In search of the right biaxial strain in the (0001) plane: the volume per atom of BaPt5 (P6/mmm)

At which biaxial strain in the (0001) plane does the volume per atom of BaPt5 (P6/mmm) reach 19.407 Å³, within 0.020 Å³? Calculations with r2SCAN in VASP 6.6.1 are used to answer this question. Calculations are available only at the following settings: -1.5, -1, -0.5 and 0 %.

The search begins at -1 %, where the result is 19.177 Å³. It is well established that stretching a crystal usually gives it more volume. As the current result was too low, the setting -0.5 % was the sensible next choice, and it returned 19.292 Å³.

A linear estimate from the two most recent results points to roughly 0.00 %. The closest setting that can be used is 0 %, and it yields 19.408 Å³. The value is acceptably close to 19.407 Å³, and no further runs are required.